**Matching a target band gap within a set of crystals of space group I4_1/amd**

The aim of this numerical experiment is to find, among 14 crystals of space group I4_1/amd, one whose band gap is 1.40 eV within 0.10 eV. The band gap is calculated with PBEsol in FLEUR, one candidate at a time. The geometries entering the calculations had been obtained earlier by relaxation with PBE.

For every candidate the mean atomic mass is known in advance, and it is given in the table below.

```
candidate  mean atomic mass (u)
NaGdO2                       53
TiO2                         27
NaLaO2                       48
GeO2                         35
NbW                         138
FeCu                         60
ZrO2                         41
MgZnO2                       30
LiAg                         57
Sn                          119
BaNa4N2                      37
SnO2                         50
NiCu                         61
ZnHgF4                       57
```

Earlier results for crystals of space group I4_1/amd show that those with a higher mean atomic mass mostly have a smaller band gap, and this guides the choice of the next candidate.

The search starts with NaGdO2, whose band gap is calculated to be 3.07 eV.

To bring the value down toward the target, a crystal with a higher mean atomic mass is chosen next: Sn, at 119 u, which gives 0.00 eV.

This is too low, so the next candidate should have a lower mean atomic mass. We choose NiCu, whose mean atomic mass is 61 u, and obtain 0.00 eV.

Because the last result is too low, we move to ZnHgF4, whose mean atomic mass of 57 u is lower. The calculation yields 1.45 eV.

This crystal thus meets the target within the tolerance, which concludes the search after four runs.